# Matching a target formation energy within a set of crystals that contain molybdenum

Out of 13 crystals that contain molybdenum, which one has a formation energy of -0.22 eV/atom, to within 0.03 eV/atom? I calculated the candidates one by one with rev-vdW-DF2 in VASP 6.6.1. Here is the volume per atom for each candidate, taken from earlier calculations:

| candidate | volume per atom (Å³) |
|---|---|
| ZrVMoS6 (P3m1) | 18.749 |
| MnMoAs2Cl2 (Cm) | 19.403 |
| MoSnTe2S2 (P3m1) | 23.409 |
| ReWMoS6 (Cm) | 17.731 |
| VWMo2Te8 (P3m1) | 25.322 |
| WMo2SnS8 (P-6m2) | 18.939 |
| ReMoSn2Te8 (P3m1) | 28.107 |
| PdMoSe4 (P2/m) | 20.862 |
| Ti2GaMo (P4/mmm) | 15.616 |
| TiMo2S6 (C2/m) | 18.074 |
| TaMo3Se8 (Imm2) | 20.798 |
| HfMoTeSe3 (P3m1) | 23.454 |
| WMoSe3S (P2_1/m) | 19.958 |

Earlier results for crystals that contain molybdenum suggest that a larger volume per atom usually goes with a higher formation energy, and we use that to guide the choice.

Starting with Ti2GaMo, the calculated formation energy is -0.40 eV/atom. Since the result is too low, I moved to a crystal with a larger volume per atom, namely ReWMoS6 (17.731 Å³), which gives -0.80 eV/atom. ReWMoS6 does not follow the rule of thumb: its result is further from the target. So other factors besides the volume per atom play a role. Since the result is too low, I moved to a crystal with a larger volume per atom, namely HfMoTeSe3 (23.454 Å³), which gives -0.72 eV/atom. Too low, so the next choice is ReMoSn2Te8, whose volume per atom is larger at 28.107 Å³. The result is 0.03 eV/atom. Fitting a straight line to the last two results suggests a volume per atom of about 26.556 Å³. Among the remaining candidates, VWMo2Te8 (25.322 Å³) is nearest, and it gives -0.21 eV/atom. With this result the crystal counts as a match for -0.22 eV/atom, and no further candidates need to be checked.